This search looks among 10 crystals that contain tungsten for one whose formation energy equals -2.07 eV/atom, within 0.04 eV/atom. Candidates are calculated one after the other with PBE+D3(BJ) in GPAW.

The following table gives the volume per atom of the candidates, as obtained in earlier calculations.

| candidate | volume per atom (Å³) |
|---|---|
| W4As3Te2Cl3 (Pm) | 21.4 |
| VWS4 (P-6m2) | 17.0 |
| TiWSe4 (Pmma) | 20.3 |
| Nb2W2Se5S3 (Pm) | 19.5 |
| WSeS (P6_3mc) | 18.5 |
| W2MoSe3S3 (Cm) | 18.6 |
| TiWMo2Se8 (P-6m2) | 20.0 |
| WMoSeS3 (Pm) | 17.9 |
| NbWO4 (P-6m2) | 11.8 |
| WAsBr (P3m1) | 19.4 |

The choice of candidates is guided by earlier results for crystals that contain tungsten: there, a larger volume per atom mostly comes with a higher formation energy.

1. The first calculation is for Nb2W2Se5S3. Its formation energy comes out as -0.84 eV/atom.
2. Because the value is too high, the search turns to NbWO4, which has a smaller volume per atom (11.8 Å³). The calculation gives -2.06 eV/atom.

This value matches -2.07 eV/atom within the tolerance, so this crystal is the one that was looked for.